### Search over biaxial strain in the (100) plane for a target volume per atom of Ca5Ga2As6 (Pbam)

At which biaxial strain in the (100) plane does the volume per atom of Ca5Ga2As6 (Pbam) come to 23.67 Å³, within 0.08 Å³? Runs with PET-OMAD-S in UPET were made to find out. Only the settings -2.4, -1.2, 0, +1.2 and +2.4 % were available for the runs.

The run at 0 % came first and gave 23.22 Å³. The next setting, +1.2 %, was chosen on the side indicated by the fact that stretching a crystal usually gives it more volume, as the value so far was too low. It gave 23.65 Å³. This was within the tolerance, and the search ended after two runs.